This section determines the share of Cl replaced by F for which LiCl (rock salt) attains a lattice parameter a of 4.403 Å, to within 0.050 Å, using PBEsol calculations in SIESTA 5.4.2. For this question, the available settings are 0, 25, 50, 75 and 100 %. Runs at any setting in between cannot be made.

Starting at 0 %, the calculation returns 5.088 Å.
The search began at one of the two extreme settings, and the value obtained there was too high. This leaves only the settings on a single side as options, and 25 % was run next. It gave 4.907 Å.
A straight line through the last two results reaches the target at about 95 %. The nearest available setting is 100 %, which gives 4.027 Å.
Drawing a straight line through the last two runs places the target near 68 %. The closest setting that can be used is 75 %, and there the result is 4.400 Å.
This result lies close enough to the target, so no further runs are needed.